Search over strain along [11-20] under uniaxial stress for a target minimum direct gap in MoS2 (P6_3/mmc)

Goal: a minimum direct gap of 2.29 eV (within 0.01 eV) for MoS2 (P6_3/mmc), reached by changing the strain along [11-20] under uniaxial stress. Calculations were done with M06-SX in VASP. Structure relaxation had been done in advance, with r2SCAN+D3(BJ). Only the settings -1, 0, +1 and +2 % were available for the runs.

A first run was made at 0 % and gave 2.27 eV.

Too low. With only one point the direction was unclear, so we ran a second calculation at −1 %, which gave 2.33 eV.

Results for −1 % and 0 %, two neighbouring settings, enclosed the target of 2.29 eV. Both lay outside the tolerance, so the search stopped without a match. Of the two, 0 % was closer with 2.27 eV, and a linear estimate put the target at about −0.3 %.